Calculations with SevenNet-l3i5 in SevenNet 0.13.0 are used to find the share of As replaced by Sb at which the volume per atom of In3As2P (Pmm2) comes to 30.6 Å³, within 0.2 Å³. Calculations can be run only at the settings 0, 25, 50, 75 and 100 %, so the answer has to be taken from among these values.

The first run, at 25 %, gives 29.6 Å³.

This lies below the target. To see which way the value moves, a second run is made at 50 %, which gives 30.7 Å³. This meets the target of 30.6 Å³ within the tolerance, and no further runs are needed.